Finding the pressure that gives TaSbO5 (Cmcm) a chosen change in volume per atom

At which pressure does the change in volume per atom of TaSbO5 (Cmcm) reach -1.76 %, within 0.30 %? Calculations with PBE in VASP 6.6.1 answer this. We are restricted to the settings 1.5, 3, 4.5 and 6 GPa, since these are the only ones for which calculations can be run.

The search starts at 3 GPa, where the calculation gives -4.02 %. Too low, then. To learn which way the value moves, a second run is made at 6 GPa, yielding -8.17 %. A straight line through the last two points meets the target at about 1.4 GPa. The nearest available setting, 1.5 GPa, yields -1.93 %. This is close enough to the target, and no further run is needed.